A target formation energy among crystals that contain strontium

We searched 16 crystals that contain strontium for a formation energy of -0.55 eV/atom within 0.10 eV/atom, calculating one candidate at a time with PBEsol in GPAW 26.7.0.

The mean nearest-neighbour distance of each candidate is known from earlier calculations and listed below.

| candidate | mean nearest-neighbour distance (Å) |
|---|---|
| SrAl2PbO6 (I-42m) | 2.004 |
| SrTaTe3 (P6_3/mmc) | 2.959 |
| Sr2HfTiO6 (Amm2) | 2.071 |
| SrHfZn6Ge3 (P-6) | 2.605 |
| SrAg4BiP (R3m) | 2.765 |
| SrTi2PbO6 (P4/mmm) | 2.116 |
| Na2Sr2CS (P-6) | 2.780 |
| RbSr3AsSe2 (P4/mmm) | 3.065 |
| SrNiGe3 (I4mm) | 2.526 |
| Ba3SrSn4O12 (Pmm2) | 2.185 |
| Sr2SnPbO6 (I4/m) | 2.170 |
| SrO (P6_3/mmc) | 2.453 |
| SrCu5 (P6/mmm) | 2.576 |
| BaSrZrSnO6 (Pmmm) | 2.223 |
| SrRuO3 (I4/mcm) | 2.084 |
| Sr2Al2GaGe (Pmm2) | 2.806 |

Following earlier results for crystals that contain strontium, in which a larger mean nearest-neighbour distance mostly came with a higher formation energy, the choice is made accordingly.

We start with SrTi2PbO6, which gives -2.79 eV/atom. Below the target, hence Sr2Al2GaGe next, whose mean nearest-neighbour distance of 2.806 Å is larger. Result: -0.44 eV/atom. By a straight line through the last two results, the target lies at a mean nearest-neighbour distance of about 2.774 Å. The closest remaining crystal, Na2Sr2CS (2.780 Å), gives -0.24 eV/atom. Contrary to the rule of thumb, Na2Sr2CS moved the result away from the target. The mean nearest-neighbour distance alone does not decide, and the search continues. Since the value is too high, we pick SrAg4BiP with its smaller mean nearest-neighbour distance (2.765 Å) and obtain -0.23 eV/atom. The result for SrAg4BiP went against the expected trend, so factors besides the mean nearest-neighbour distance matter. The search goes on. Since the value is too high, we pick SrHfZn6Ge3 with its smaller mean nearest-neighbour distance (2.605 Å) and obtain -0.24 eV/atom. Above the target, hence SrNiGe3 next, whose mean nearest-neighbour distance of 2.526 Å is smaller. Result: -0.53 eV/atom. That matches -0.55 eV/atom within tolerance, and this crystal is the one looked for, found after six runs.